# Screening of films with (11-20) faces for a specified ionisation energy

To find which of 15 films with (11-20) faces reaches an ionisation energy of 4.773 eV to within 0.080 eV, candidates were calculated in turn using PBE as implemented in Quantum ESPRESSO.

The candidates and their band gap, as known from earlier calculations, are set out below.

```
candidate            crystal structure                    film  band gap (eV)
Al4GaSbAs4(11-20)                  R3m                   6.2 Å          0.226
Ca2Zn2SeS3(11-20)                 P3m1                   8.3 Å          2.366
RbClO3(11-20)                      R3m                  12.1 Å          5.210
Al2Ga2InSb5(11-20)                 R3m                   4.5 Å          1.155
AlInCu2O4(11-20)                 P-3m1                   6.2 Å          0.472
Al2O3(11-20)                       R3m                   7.6 Å          3.149
Ga2In2SbAsN2(11-20)                  –  7 Å, Sb at the surface          0.199
MgSnN2(11-20)                    P-6m2                   3.7 Å          0.330
K5BrCl4(11-20)                    R-3m                   4.6 Å          4.246
Sn5Se3S2(11-20)                   R-3m                   8.4 Å          0.910
GaAlAs2(11-20)                     R3m                   4.1 Å          1.742
BaSrO2(11-20)                        –  8 Å, Ba at the surface          1.689
In2AsP(11-20)                      R3m                   6.4 Å          0.634
AlGaAg2O4(11-20)                 P-3m1                   6.0 Å          1.268
GaAlP2(11-20)                     P3m1                   3.9 Å          2.101
```

Among films with (11-20) faces, a larger band gap has in earlier results mostly gone with a higher ionisation energy, which served as a guide in choosing the next candidate. A calculation for AlGaAg2O4(11-20), the first candidate, yields 5.660 eV. Too high a value calls for a smaller band gap, so Ga2In2SbAsN2(11-20), with 0.199 eV, follows and gives 4.448 eV. According to a linear estimate, the target corresponds to a band gap of about 0.486 eV. The candidate closest to this among those left is AlInCu2O4(11-20) (0.472 eV), with a result of 4.707 eV. This crystal is therefore the one that was sought, and the search ended there.